# Screening of crystals of three elements for band gap

The task is to identify which of 13 crystals of three elements has a band gap of 1.334 eV, within 0.080 eV. The band gap is calculated for one candidate at a time with HSE06+D3(BJ) in VASP. All crystal structures had been relaxed with rev-vdW-DF2 before the present calculations were made.

Known values of the mean atomic mass for the candidates are as follows.

```json
[
  {"candidate": "Ga3In5S8 (Cm)", "mean atomic mass (u)": 65},
  {"candidate": "SiSbS3 (R-3)", "mean atomic mass (u)": 49},
  {"candidate": "Sn2SeS3 (P3m1)", "mean atomic mass (u)": 69},
  {"candidate": "Ga3InS4 (Cm)", "mean atomic mass (u)": 57},
  {"candidate": "SnTeSe (P3m1)", "mean atomic mass (u)": 108},
  {"candidate": "HgSbAs (P3m1)", "mean atomic mass (u)": 132},
  {"candidate": "GeBiTe3 (R-3)", "mean atomic mass (u)": 133},
  {"candidate": "HfVSe4 (P-3m1)", "mean atomic mass (u)": 91},
  {"candidate": "GaInS2 (Cm)", "mean atomic mass (u)": 62},
  {"candidate": "Zr2TiTe6 (C2/m)", "mean atomic mass (u)": 111},
  {"candidate": "Bi2Sb2O3 (R-3m)", "mean atomic mass (u)": 101},
  {"candidate": "Mo2SeS3 (P3m1)", "mean atomic mass (u)": 61},
  {"candidate": "SiSbTe3 (R-3)", "mean atomic mass (u)": 107}
]
```

Within crystals of three elements, earlier results show a smaller band gap for most of those with a higher mean atomic mass. This serves as a guide in choosing among the candidates.

The initial candidate is Bi2Sb2O3, which gives 0.000 eV. Since the result falls short of the target, the next candidate should have a lower mean atomic mass. This is Ga3InS4 (57 u), which gives 2.112 eV. Using a linear estimate from the last two results, the target corresponds to a mean atomic mass of about 73 u. Sn2SeS3 is closest with 69 u, and its calculation yields 0.000 eV. A linear estimate from the last two results places the target near a mean atomic mass of 61 u. The closest remaining candidate is Mo2SeS3, at 61 u. Its result is 1.293 eV. This crystal meets the target of 1.334 eV within the tolerance and is the one sought.